For Ba2LaTaO6 (Pmm2), we search for the pressure that brings the density to 6.898 g/cm³ within 0.040 g/cm³. Each run is a PBEsol calculation in VASP 6.6.1. Only the settings 0, 2, 4 and 8 GPa can be computed, and the search is restricted to these values.

At 8 GPa, the first calculation gives 7.277 g/cm³. The result so far is too high, and pressure raises the density. On that basis the search continues with 2 GPa, which returns 6.686 g/cm³.

From the last two runs, a linear estimate gives about 4.2 GPa. At 4 GPa, the nearest available setting, the result is 6.910 g/cm³. This meets the target of 6.898 g/cm³ within the tolerance, so no further runs are needed.